Using GLLB-SC in GPAW, we calculate the band gap of candidates from a set of 13 crystals of four elements, one at a time, until one lies within 0.1 eV of 4.1 eV. Structure relaxation was done beforehand, using PBEsol.

The following table gives the known mean atomic mass for each candidate.

| candidate | mean atomic mass (u) |
|---|---|
| BeCd2HgTe4 (Pmm2) | 118.1 |
| MgBeHg2S4 (P3m1) | 70.3 |
| Al2GaInSe6 (Pm) | 71.2 |
| Ba2ZnMoO6 (Fm-3m) | 53.2 |
| MgCdHgSe3 (P3m1) | 95.7 |
| ZrHfTi2O8 (C222) | 41.1 |
| Sr2ZrTiO6 (P4/mcc) | 41.0 |
| MgZn5Te3S3 (P3m1) | 69.2 |
| Sc2GeTe2Se2 (Imm2) | 82.2 |
| Rb2SI3Br3 (R3m) | 91.5 |
| Al2In2SeS3 (Pm) | 57.3 |
| GeSnTeS (R3m) | 87.8 |
| Cd6Te2SeS3 (Pmm2) | 92.1 |

Among crystals of four elements, a higher mean atomic mass mostly goes with a smaller band gap, according to earlier results. That helps us decide which candidate to try. For MgBeHg2S4, the first crystal we try, the result is 1.1 eV. Since the result is too low, the next candidate should have a lower mean atomic mass. We take Sr2ZrTiO6 (41.0 u) and get 5.0 eV. From a straight line through the last two results, the target should sit at a mean atomic mass of about 47.8 u. Ba2ZnMoO6, with 53.2 u, is the nearest remaining candidate and gives 4.0 eV. This crystal meets the target of 4.1 eV within the tolerance, so we stop after three runs.